The aim is to find, by calculation with PET-OMat-S in UPET, the biaxial strain in the (100) plane for which the density of Zr5CN4 (C2/m) equals 6.94 g/cm³ within 0.02 g/cm³. Calculations are available at -0.8, 0, +0.8 and +1.6 % and at no other settings.

The first run, at 0 %, gives 7.06 g/cm³.

It is known that stretching a crystal usually lowers its density. Given a value that is too high, the search turns to +0.8 %, where the result is 6.99 g/cm³.

The linear estimate from the last two runs is about +1.37 %, and the nearest available setting, +1.6 %, yields 6.91 g/cm³.

Between +0.8 % and +1.6 %, two adjacent settings, the target of 6.94 g/cm³ is passed, but both results miss it by more than the tolerance. Of these, +1.6 % comes nearest, at 6.91 g/cm³. Linear interpolation places the target at about +1.30 %.